For BiSb3Te2Se4 (single layer), the share of Se replaced by S that brings the band gap to 0.79 eV within 0.01 eV was sought through calculations with PBE in CP2K 2026.2. Results can be obtained at 0, 25, 50, 75 and 100 %, and at no other settings.

The search was begun at 75 %, where 1.05 eV was obtained. The result exceeds the target. Since one run cannot indicate the direction, a further run was made at 100 %, which yielded 1.06 eV.

Reversing the direction, a run was made at 25 %, which yielded 0.83 eV. The direction proved correct but the step too small, and a further run at 0 % gave 0.80 eV. The value agrees with the target of 0.79 eV within the tolerance, and the search was therefore stopped after four runs.

All runs are summarized below in chronological order.

| share replaced (%) | band gap (eV) |
|---|---|
| 75 | 1.05 |
| 100 | 1.06 |
| 25 | 0.83 |
| 0 | 0.80 |